Which of these 10 crystals of space group Imm2 has a formation energy of -1.908 eV/atom, to within 0.100 eV/atom? To find out, we calculate the formation energy for one candidate at a time, using PBEsol in CP2K.

For each candidate, the volume per atom is already known from earlier calculations. The table that follows lists them.

```
candidate	volume per atom (Å³)
Si3GeSn2	25.483
Zn3Te2Se	26.599
Hg3Te2Se	33.467
SrCaRu2O6	11.809
ZnHg2Te3	32.985
CoPdRuSi6	14.242
BaSrHf2O6	13.953
ZrHfTi2O8	11.472
BaSrZr2O6	14.444
Cd3Te2Se	32.953
```

Let us use what is already known about crystals of space group Imm2. For these crystals, earlier results show that a larger volume per atom mostly comes with a higher formation energy, and this helps us decide which candidate to try.

1. We begin the search with ZrHfTi2O8. The result is -3.321 eV/atom.
2. Too low. So the next pick has a larger volume per atom. Si3GeSn2, with 25.483 Å³, gives 0.135 eV/atom.
3. Since the value exceeds the target, the next candidate should have a smaller volume per atom. The calculation for SrCaRu2O6, whose volume per atom is 11.809 Å³, gives -1.883 eV/atom.

Because this result is within the tolerance, this crystal is the one we were looking for.